We search 8 crystals that contain selenium for a band gap of 0.885 eV. The tolerance is 0.060 eV. Candidates are calculated one at a time with vdW-DF3-opt1 in Quantum ESPRESSO 7.5. The crystal structures were relaxed beforehand with HSE06.

The mean atomic mass is available for all candidates:

```
candidate           mean atomic mass (u)
MgCd3Se4 (P-43m)                   84.68
La2SeNF (C2/m)                     77.96
Mg3CdSe4 (P-43m)                   62.65
MgCdSe2 (P-4m2)                    73.66
Ag2HgSiTeSe3 (Cm)                 101.12
CdSe (zinc blende)                 95.69
AuIrSe2 (R-3m)                    136.78
MgSe (zinc blende)                 51.64
```

We know something from earlier results. In crystals that contain selenium, the band gap is mostly smaller when the mean atomic mass is higher. The search uses this. We start with Ag2HgSiTeSe3. The result is 0.000 eV. Too low. The next choice is MgCdSe2, whose mean atomic mass is lower, at 73.66 u. Its result is 1.376 eV. Drawing a straight line through the last two results gives about 83.46 u for the mean atomic mass. Of those left, MgCd3Se4 (84.68 u) is nearest: 0.918 eV. The target was 0.885 eV. This crystal meets it, so the search stops here.